Candidates are taken from 14 crystals of space group C2 and calculated one by one with VASP at the LDA level, until one has a band gap within 0.20 eV of 3.98 eV.

For each candidate, the formation energy from earlier calculations is listed below.

\begin{tabular}{lr}
\hline
candidate & formation energy (eV/atom) \\
\hline
Ta2Nb2AsP3 & -0.969 \\
Li2S5N2O & -0.364 \\
Zn2Si2SbAs3 & -0.099 \\
MgV2CdO7 & -2.552 \\
Al2GaAg3Se6 & -0.481 \\
W2MoSiGe5 & -0.087 \\
Si3SnO8 & -2.737 \\
MgGe2SnO7 & -2.194 \\
LaYTa2O8 & -3.636 \\
ScInSi2O7 & -3.094 \\
LuY2ScTa4O16 & -3.628 \\
Al3Ag5 & -0.088 \\
Sc2AlGaIn2N6 & -1.023 \\
Si11Ge & 0.002 \\
\hline
\end{tabular}

Earlier results for crystals of space group C2 show that those with a higher formation energy mostly have a smaller band gap. This guides the choice of candidates. W2MoSiGe5 is calculated first. Result: 0.00 eV. Below target. A candidate with a lower formation energy is taken: LuY2ScTa4O16, formation energy = -3.628 eV/atom, giving 3.77 eV. Since the value is below the target, LaYTa2O8 is chosen for its lower formation energy (-3.636 eV/atom). Result: 3.98 eV. The crystal sought has been found, after three runs.